# A screen of crystals that contain beryllium by density

The question here is which of 9 crystals that contain beryllium reaches a density of 2.3 g/cm³, within 0.1 g/cm³. Candidates are calculated one after the other with PBE, using VASP. The search uses the mean atomic mass of each candidate, already known and given in this table.

\begin{tabular}{lr}
\hline
candidate & mean atomic mass (u) \\
\hline
Be4Br3F2 (P6/mmm) & 34.9 \\
V2Be (P6\_3/mmc) & 37.0 \\
BeAl2 (P6\_222) & 21.0 \\
Be3Al2 (Cmmm) & 16.2 \\
BeGeF4 (Cmmm) & 26.3 \\
Be2Se (I4/mmm) & 32.3 \\
Be7Te (I4/mmm) & 23.8 \\
BaBe4Ag (F-43m) & 46.9 \\
BeS2 (P4mm) & 24.4 \\
\hline
\end{tabular}

Among crystals that contain beryllium, earlier results suggest that a higher mean atomic mass mostly goes with a higher density. The search uses this to choose the next candidate. The search begins with BeAl2, which gives 1.4 g/cm³. That is below the target. The next candidate therefore has a higher mean atomic mass: BeGeF4, at 26.3 u, which gives 3.8 g/cm³. By a linear estimate from the last two results, the target corresponds to a mean atomic mass near 23.0 u. The closest remaining candidate is Be7Te (23.8 u), which yields 2.3 g/cm³. This is the crystal that was looked for, found after three runs.